## Finding the pressure that gives CdZnS2 (P-4m2) a target mean nearest-neighbour distance

At which pressure does the mean nearest-neighbour distance of CdZnS2 (P-4m2) reach 2.364 Å, within 0.001 Å? We answer this with a series of PBEsol calculations in CP2K. Only the settings 0, 0.5, 1 and 2 GPa were available for the calculations, and any answer must be drawn from them.

We begin at 0 GPa, which yields 2.387 Å.
The value so far was too high. Because pressure usually brings the atoms closer together, the next run used 1 GPa, which gave 2.376 Å.
Drawing a straight line through the last two results places the target near 2.09 GPa. The run at 2 GPa, the nearest possible setting, gives 2.365 Å.
This meets the target of 2.364 Å within the tolerance, and the search stops.